This report tracks a search among 13 crystals of space group Pm for a density of 9.900 g/cm³ within 0.300 g/cm³, using MACE-MPA-0 in MACE 0.3.16, one candidate per run.

Each candidate's mean atomic mass is known beforehand:

```
candidate,mean atomic mass (u)
AlGaIn2AsN3,55
Al2GaInP3N,43
Mg4Te2SeS,58
Zn3Ag3Sn2,95
La2LuScO6,59
NiPt3Si2Ge2,106
PdPtIr2Si2Ge2,111
GaIn3SbAs2P,90
HfNb3Si3Ge,77
Mg3Zn4CdSe8,67
ZrTi2PtSi4,62
TaSi5C6,33
TiTa2CN2,75
```

The choice is guided by earlier results for crystals of space group Pm: there, a higher mean atomic mass mostly means a higher density. The first calculation, for PdPtIr2Si2Ge2, gives 11.896 g/cm³. The result is above the target, so the next candidate has a lower mean atomic mass. Zn3Ag3Sn2, at 95 u, gives 8.011 g/cm³. The last two results, joined by a straight line, point to a mean atomic mass near 103 u. Among those left, NiPt3Si2Ge2 at 106 u is closest, and it gives 11.508 g/cm³. With all three runs done, the search has not reached its target of 9.900 g/cm³. The mean atomic mass sought should fall between 95 u and 106 u, as the results and the search rule indicate, but the untried candidates all lie outside that range. The closest value, 11.508 g/cm³, belongs to NiPt3Si2Ge2.